The mean nearest-neighbour distance of InH2F (P4/mmm) is to be brought to 1.936 Å, within 0.001 Å, by choosing the biaxial strain in the (001) plane. Calculations use PBEsol in ABINIT 10.8.3. Only the settings -1.5, -1, -0.5 and 0 % are available for calculation.

Run 1 is at 0 % and gives 1.950 Å. The search has so far given a value that is too high. We used the fact that stretching a crystal usually moves its atoms apart to choose the next setting. That setting is -0.5 %. The result is 1.943 Å.

A straight line through the last two runs reaches the target at about -1.00 %. The nearest available setting is -1 %, which gives 1.936 Å. This is within the tolerance. The search is complete.